Here we look for a crystal with a lattice parameter a of 10.3229 Å, within 0.0800 Å, among 11 crystals of space group C2/m that contain fluorine. One candidate at a time is calculated with PBE using the unnamed plane-wave code. The following table shows the mean atomic mass of each candidate, known in advance.

| candidate | mean atomic mass (u) |
|---|---|
| Na2CrFeF6 | 26.78 |
| K2MgMnF6 | 27.14 |
| K2AuF4 | 50.17 |
| K2MgSnF6 | 33.52 |
| Na2MnFeF6 | 27.08 |
| Na2FeCoF6 | 27.47 |
| K2CuF4 | 31.10 |
| K2MgFeF6 | 27.23 |
| MnAl2FeF10 | 25.34 |
| K2AgF4 | 37.44 |
| MnGa2FeF10 | 31.44 |

For crystals of space group C2/m that contain fluorine, earlier results show a common pattern: when the mean atomic mass is higher, the lattice parameter a is mostly larger as well. Let's use that to pick candidates.

To start, we calculate K2CuF4 and obtain 11.4453 Å. That is too high, so next is a crystal with a lower mean atomic mass: MnAl2FeF10, at 25.34 u. It gives 9.8834 Å. Next, we draw a straight line through the last two results. It meets the target near a mean atomic mass of 26.96 u, so we take Na2MnFeF6, the closest remaining candidate at 27.08 u, and get 10.4489 Å. Using a straight line through the two latest results, the estimate is a mean atomic mass of about 26.69 u. Of the candidates left, Na2CrFeF6 (26.78 u) is closest, and its result is 10.3645 Å. This crystal matches the target, which ends the search after four runs.